Search for the pressure that gives CdSiAs2 (P3m1) the wanted lattice parameter a

Calculations with LDA (GPAW) were used to establish which pressure brings the lattice parameter a of CdSiAs2 (P3m1) to 3.96 Å, with a tolerance of 0.01 Å. Only the settings 0, 1, 2 and 3 GPa were accessible in the calculations.

A value of 4.01 Å is obtained in the first run, at 0 GPa.

The value obtained so far is too high. Since pressure usually shortens the lattice parameters, the next run uses 1 GPa, which gives 3.98 Å.

From a straight line through the two most recent results, the target should be met at roughly 1.7 GPa. At 2 GPa, the nearest available setting, the result is 3.96 Å.

This lies within the tolerance, so the search ends here.

Listed in the following table, in the order in which they were carried out, are all runs described above.

<table>
<tr><th>pressure (GPa)</th><th>a (Å)</th></tr>
<tr><td>0</td><td>4.01</td></tr>
<tr><td>1</td><td>3.98</td></tr>
<tr><td>2</td><td>3.96</td></tr>
</table>